**Value of strain along [110] under uniaxial stress giving a required maximum zone-centre phonon frequency without LO shift for ScInN2 (P4/mmm)**

Runs with LDA in SIESTA 5.4.2 determine at which strain along [110] under uniaxial stress the maximum zone-centre phonon frequency without LO shift of ScInN2 (P4/mmm) comes to 535 cm⁻¹, within 1 cm⁻¹. The available settings are limited to 0, +1.2, +2.4 and +3.6 %.

The search starts at 0 %, with a result of 524 cm⁻¹.

Because the first run, at the end of the range, already came out too low, the search moves to the remaining side and continues with +2.4 %: 535 cm⁻¹. This is within the tolerance. The search is complete after two runs.